Finding the share of Cl replaced by Br that gives CsRbPdCl6 (F-43m) the mean nearest-neighbour distance we want

The question here is simple: which share of Cl replaced by Br gives CsRbPdCl6 (F-43m) a mean nearest-neighbour distance of 2.753 Å, to within 0.008 Å? We answer it step by step with PBEsol calculations in GPAW. We are limited to a fixed set of settings here, namely 0, 16.7, 50, 83.3 and 100 %, so no other values can be chosen.

The first run, at 0 %, gives 2.590 Å. Our first run sat at one end of the range of settings, and the value it gave was too low. The only way forward is towards the other end, so we try 50 % next and obtain 2.657 Å. The direction was right and the step too small, so we try 83.3 % next. It gives 2.705 Å. Since the last step did not go far enough, we carry on in the same direction to 100 % and obtain 2.749 Å. That is close enough to the target of 2.753 Å, and we can stop.